# Crystals of space group R-3m screened for a given elastic constant C12

Among 9 crystals of space group R-3m, one with an elastic constant C12 of 128 GPa ± 4 GPa is to be found. PBEsol calculations in VASP are made for one candidate at a time.

Values of mean nearest-neighbour distance, known for each candidate from previous calculations, are summarised in the following table.

```
candidate   mean nearest-neighbour distance (Å)
ScAuO2                                    2.049
In2AsP                                    2.758
NaNbN2                                    2.197
K3Cu3P2                                   2.652
Cd2TeS                                    2.808
Mg                                        3.166
ZrVN2                                     2.136
Si5SnN8                                   1.841
GaIn3Cd2O8                                2.101
```

The candidates were chosen with the help of a trend seen in earlier results for crystals of space group R-3m: where the mean nearest-neighbour distance is larger, the elastic constant C12 is mostly lower.

K3Cu3P2 is calculated first, and its elastic constant C12 comes out as 14 GPa. With the result below the target, Si5SnN8 is calculated next, as its mean nearest-neighbour distance of 1.841 Å is smaller. This yields 137 GPa. Following a straight line through the last two results, a mean nearest-neighbour distance of about 1.900 Å should fit. ScAuO2, with 2.049 Å, is the nearest remaining and gives 77 GPa. Search outcome: no match. According to the guiding rule and the values computed so far, the wanted crystal should have a mean nearest-neighbour distance in the range 1.841 Å to 2.049 Å. No candidate left untested falls within this range. The closest value, 137 GPa, was given by Si5SnN8.